At which pressure does the minimum direct gap of H3SeC4 (P2_1/c) come to 2.49 eV, within 0.01 eV? I tried to answer this with r2SCAN+D3(BJ) calculations in the unnamed code. Only the following settings could be computed: 0, 1.5, 3 and 6 GPa.

I began with 0 GPa, which gives 2.60 eV.

At the edge of the available range, the first setting gives a value above the target. The search is thus restricted to one side. Setting 1.5 GPa is tried next and yields 2.55 eV.

By a straight line through the last two points, the target should lie around 3.3 GPa. At 3 GPa, the nearest setting, the result is 2.49 eV.

With 2.49 eV at 3 GPa, I have reached 2.49 eV within the tolerance, after three runs.